Among 14 crystals of space group R3m that contain phosphorus, a crystal with a formation energy of -0.25 eV/atom, within 0.02 eV/atom, was sought by calculating the formation energy of one candidate after another with SevenNet-0 in SevenNet. Each candidate's mean atomic mass, which is known in advance, appears in the following table.

| candidate | mean atomic mass (u) |
|---|---|
| GaBP2 | 35.6 |
| AlInBiP | 95.4 |
| Ga5As3P2 | 63.5 |
| Al2In2As3P | 67.4 |
| Al2AsP | 40.0 |
| AlGa4As4P | 63.7 |
| In5As3P2 | 86.1 |
| Ga2In3As3P2 | 77.1 |
| AlB4P4N | 20.8 |
| Ga2In5As6P | 85.3 |
| Al2Ga2As3P | 56.1 |
| GaAlP2 | 39.7 |
| AlGa3AsP3 | 50.5 |
| CuPSe2 | 63.1 |

Earlier results for crystals of space group R3m that contain phosphorus show that those with a higher mean atomic mass mostly have a higher formation energy, and this trend guided the choice.

1. The initial candidate, GaAlP2, has a calculated formation energy of -0.54 eV/atom.
2. Too low a value calls for a higher mean atomic mass, so Ga2In3As3P2, with 77.1 u, follows and gives -0.26 eV/atom.

This crystal is therefore the one that was sought, and the search ended there.